Here I looked for the share of Se replaced by S that gives SrSe (rock salt) a lattice parameter a of 6.1820 Å, allowing a deviation of 0.0100 Å. All runs used LAK in VASP. Since the calculations can only be done at 0, 25, 50, 75 and 100 %, the question really comes down to which of these settings gets closest.

Starting at 25 %, the value is 6.2642 Å. That is too high, and one run alone does not tell which way to go, so the second run is at 75 %. It gives 6.1420 Å. From the last two runs, a linear estimate gives about 59 %. Taking the nearest available setting, 50 %, the result is 6.2054 Å. Between 50 % and 75 % there is no setting left to try, and neither result is within the tolerance of the target. The target, 6.1820 Å, lies between them. The nearest result is that of 50 %, 6.2054 Å, and a linear interpolation puts the crossing at about 59 %.